# Screening of crystals of space group R3m that contain carbon for a target maximum zone-centre phonon frequency without LO shift

A maximum zone-centre phonon frequency without LO shift of 789 cm⁻¹, within 8 cm⁻¹, is the target for a search among 10 crystals of space group R3m that contain carbon. Each candidate is calculated in turn with PET-OMat-S in UPET. Earlier calculations give the mean nearest-neighbour distance of every candidate, as listed in the following table.

```
candidate,mean nearest-neighbour distance (Å)
Si3Sn2C3,2.07
Si4SnC5,1.91
Ge2Pb5C3,2.49
WSi4C5,1.91
VSi4C5,1.90
Zr2W2C3,2.20
Ta4Nb3C7,2.23
Si7Ge4C3,2.11
Ta2Nb3V2C7,2.18
SiGePbC,2.13
```

Among crystals of space group R3m that contain carbon, a larger mean nearest-neighbour distance has mostly gone with a lower maximum zone-centre phonon frequency without LO shift in earlier results. The choice of candidate is guided by this.

Calculation of the first candidate, Si4SnC5, yields 909 cm⁻¹. As the last value lies above the target, Si7Ge4C3, with a larger mean nearest-neighbour distance of 2.11 Å, follows. It yields 785 cm⁻¹. The crystal sought is thereby found, and no further candidates are examined.